I wanted to find the share of Cl replaced by Br at which CsMgCl3 (R-3m) has a mean nearest-neighbour distance of 2.7731 Å, give or take 0.0030 Å, and used SevenNet-0 in SevenNet 0.13.0 to get there. For this I'm restricted to runs at 0, 11.1, 55.6, 77.8 and 100 %.

First I tried 77.8 %. That gives 2.8651 Å.

The value is above the target, and with a single point I can't tell the direction, so I tried 100 % next, which gives 2.9380 Å.

From a linear estimate on the last two runs, the target should be at about 50 %. I went with 55.6 %, the nearest option, and it gives 2.8251 Å.

The last step helped but wasn't enough, so I went further to 11.1 %, which comes out at 2.7712 Å.

That falls inside the tolerance, and the search took four runs in total.